### Which of the crystals of space group P3m1 has the wanted minimum direct gap?

We want to find, among 14 crystals of space group P3m1, a crystal with a minimum direct gap of 6.1 eV, allowing 0.2 eV either way. The minimum direct gap is calculated one candidate after another with HSE06 in VASP. The crystal structures used here had been relaxed beforehand with another method, PBEsol.

The table below gives the mean atomic mass of each candidate, which is known in advance.

```
candidate    mean atomic mass (u)
CaGeBH                         31
Cd3HgTeSe3                    113
Si3SnO8                        28
Cd4Pb2Se3S3                   100
SiPbP2                         74
BeSnS2                         48
ZrSi3O8                        25
YScGaN3                        41
YAl3N4                         28
Zn2CdHgTe4                    119
AlIn2N3                        50
Ga2InN3                        49
MgZnAsCl                       50
Zn4S3O                         47
```

For crystals of space group P3m1, earlier results indicate that mean atomic mass and minimum direct gap mostly run against each other. A higher mean atomic mass tends to mean a smaller value of minimum direct gap, and we let this steer the search.

For AlIn2N3, our first candidate, the result is 1.4 eV.

We are below the target and therefore move to a lower mean atomic mass. For ZrSi3O8, at 25 u, we find 6.1 eV.

We have therefore found the crystal we were looking for, after two runs in total.